Calculations with PBEsol in GPAW are used to find the share of In replaced by Ga that brings the band gap of InS (single layer) to 2.134 eV, within 0.030 eV. Calculations can be done at 0, 33.3, 50, 83.3 and 100 % and at no other setting.

At 83.3 %, the first run gives 2.426 eV. Too high as it stands, the result leaves the direction open, so a second run is made at 100 %, giving 2.470 eV. Since the last step moved away from the target, the next run is at 50 %, on the opposite side, and yields 2.238 eV. A linear estimate from the last two runs puts the target at about 28 %. The nearest available setting, 33.3 %, gives 2.125 eV. The result lies close enough to 2.134 eV, so the search stops after four runs.